Adjustment of pressure to set the lattice parameter c of Ta2Co3Mo3 (Amm2)

Target: lattice parameter c of Ta2Co3Mo3 (Amm2) equal to 9.989 Å ± 0.007 Å, varying the pressure. Method: PBEsol, run in SIESTA 5.4.2. Calculations are available only at the following settings: 0, 3, 6 and 9 GPa.

At 9 GPa the calculation yields 9.909 Å. It is known that pressure usually shortens the lattice parameters. With the present value too low, the next run uses 6 GPa and gives 9.950 Å. Assuming a straight line through the last two results, the target lies near 3.1 GPa. The run is made at the closest available setting, 3 GPa, and gives 9.993 Å. The deviation from 9.989 Å is within the tolerance. The search is complete after three runs.